The question is which of 11 crystals that contain lanthanum reaches a Debye temperature of 332.00 K, within 10.00 K. We answer it by calculating one candidate after the other with PET-OMat-S in UPET.

For every candidate the mean atomic mass is known beforehand, and we list it below.

```
candidate           structure  mean atomic mass (u)
La2AlGaNi8              P-6m2                    70
La2Ni4Si3Ge              Amm2                    67
LaIn2Ni                  Cmmm                   107
LaTlO3       cubic perovskite                    78
La2AlGaO6              P4/mmm                    47
Ca2LaFeO6                 R-3                    37
La2Al3Fe                 R-3m                    69
LaInGe                  P-6m2                   109
LaTl3              Cu3Au type                   188
La2BiSb                  R-3m                   152
La3InN                  Pm-3m                   109
```

For crystals that contain lanthanum, earlier results suggest that mean atomic mass and Debye temperature mostly move in opposite directions. A candidate with a higher mean atomic mass is therefore likely to have a lower Debye temperature, and we choose accordingly. First we calculate LaTl3 and find 143.23 K. Since we are below the target, we choose a crystal with a lower mean atomic mass. LaInGe, at 109 u, gives 203.98 K. We fall short of the target, so the next candidate is La2Ni4Si3Ge, with a lower mean atomic mass of 67 u. Its result is 364.70 K. Joining the last two results by a straight line, we expect the target at a mean atomic mass near 76 u. The closest remaining candidate is LaTlO3 (78 u), which gives 289.69 K. The last two results, joined by a straight line, reach the target at a mean atomic mass of roughly 72 u. La2AlGaNi8, with 70 u, is the nearest candidate left, and its result is 352.55 K. After five runs, the search ends without a match. Taken together, the results so far and the rule that guided the search place the wanted crystal at a mean atomic mass between 70 u and 78 u, yet none of the untried candidates falls in that range. The closest result was that of La2AlGaNi8, at 352.55 K.